Search for a target density of states near the Fermi level among crystals of space group P4/mmm that contain cobalt

The density of states near the Fermi level of 11 crystals of space group P4/mmm that contain cobalt is calculated one candidate after another with PW91 in FLEUR, until one is within 0.03 states/eV per atom of 0.39 states/eV per atom. Before the calculations, the structures were relaxed using PBE.

The table lists the mean atomic mass of the candidates, which is already available.

| candidate | mean atomic mass (u) |
|---|---|
| HfGa5Co | 83.72 |
| Co2NiRu3 | 79.96 |
| Al2CoNi | 42.90 |
| CoNiSi4 | 38.33 |
| Fe4CoNi2Pd | 63.26 |
| Fe3Co2Ni | 57.35 |
| FeCo3 | 58.16 |
| Al2CoCu | 44.11 |
| Co5Si3Ge2 | 52.42 |
| Mn3Co2Ni | 56.90 |
| TiNb3Co4 | 70.29 |

Among crystals of space group P4/mmm that contain cobalt, a higher mean atomic mass has mostly gone together with a higher density of states near the Fermi level in earlier results, and the choice was made accordingly.

The first candidate is CoNiSi4, with a density of states near the Fermi level of 0.20 states/eV per atom. The value is below the target, and Al2CoCu, with a higher mean atomic mass of 44.11 u, is tried next. It gives 0.39 states/eV per atom. This is the crystal being searched for, and the search ends after two runs.